Calculations with PBE in VASP are used to find the biaxial strain in the (110) plane at which Sc4Al2GaN7 (I4mm) has a density of 4.514 g/cm³, to within 0.007 g/cm³. The choice is limited to 0, +0.75, +1.5 and +2.25 %, because runs were possible only at these settings.

The search begins at +0.75 %, and the result there is 4.470 g/cm³. Up to this point the value was too low. It is known that stretching a crystal usually lowers its density, so the search moved to 0 % and obtained 4.514 g/cm³. This meets the target within the tolerance, which ended the search.